The task was to find the pressure that brought the lattice parameter c of RbLuAsI (R3m) to 24.47 Å, within 0.05 Å. Calculations were done with PBEsol in VASP 6.6.1. Only the settings 0, 1, 2 and 4 GPa were accessible to the calculations.

We started at 0 GPa, which gave 25.06 Å. The result so far was too high. It is known that pressure usually shortens the lattice parameters, so 2 GPa was chosen next and gave 24.49 Å. That result lay close enough to the target of 24.47 Å, so no further runs were made.